This page tracks a search: what pressure brings the mean nearest-neighbour distance of LaCeRu4 (F-43m) to 2.77 Å, to within 0.01 Å? The calculations use PBEsol in VASP. Only 0, 4, 8, 12 and 16 GPa are available as settings for the runs.

At 0 GPa, the first calculation yields 2.81 Å. The current value is too high. Physics tells us that pressure usually brings the atoms closer together. On that basis we pick 4 GPa next and get 2.79 Å.

A straight line through the last two points meets the target at roughly 8.0 GPa. At 8 GPa, the nearest setting, we get 2.77 Å. That is within the tolerance, so no further runs are needed.